Searching crystals that contain tin for a set formation energy

The task was to find, among 14 crystals that contain tin, one whose formation energy was −0.6400 eV/atom within 0.1000 eV/atom. Candidates were calculated one at a time with PBEsol in CP2K. The table gives the mean atomic mass of each candidate, known in advance.

| candidate | structure | mean atomic mass (u) |
|---|---|---|
| CuAuSn2 | P3m1 | 124 |
| SnPb2S3 | P-3m1 | 105 |
| Ag5Sn | C2 | 110 |
| Ti3SnSe8 | P-4 | 75 |
| SrAlSn | P-6m2 | 78 |
| Si2GeSnO8 | Imm2 | 31 |
| HfGeSn4N8 | Pm | 60 |
| HfAu2Sn | Heusler | 173 |
| SnC | R3m | 65 |
| SnPbCl2O | Pmmn | 83 |
| SiSnPbC | P3m1 | 92 |
| Ca3SnO | Pm-3m | 51 |
| GeSnO4 | C2 | 43 |
| Sn4PbS5 | I4/mmm | 84 |

In earlier results for crystals that contain tin, the formation energy was mostly higher when the mean atomic mass was higher. The candidates were chosen with this in mind. We started with GeSnO4, which gave −1.3087 eV/atom. Too low: the next choice was Ti3SnSe8, whose mean atomic mass was higher at 75 u. The result was −0.6406 eV/atom. This was the crystal being looked for, and the search ended there.